Goal: a volume per atom of 26.200 Å³, with a tolerance of 0.600 Å³. Candidates: 10 crystals of space group P4/mmm. Method: PBE in the unnamed plane-wave code, one crystal per run. Candidates with their known mean atomic mass:

| candidate | mean atomic mass (u) |
|---|---|
| CaZrN | 48.44 |
| Ca2Ge3N | 52.01 |
| HfBiBr2 | 136.82 |
| Al3NiSn | 51.67 |
| SbS3 | 54.48 |
| TiB4 | 18.22 |
| Ta3Ag | 162.68 |
| Ba2SeS | 96.42 |
| Ti4C3 | 32.50 |
| ScB2P3 | 26.58 |

Among crystals of space group P4/mmm, those with a higher mean atomic mass mostly have a larger volume per atom, according to earlier results. The choice follows that.

First up: ScB2P3. Result: 14.666 Å³. Too low. A crystal with a higher mean atomic mass comes next: HfBiBr2, at 136.82 u. It gives 26.606 Å³. The search ends here, after two runs. This crystal is the one sought.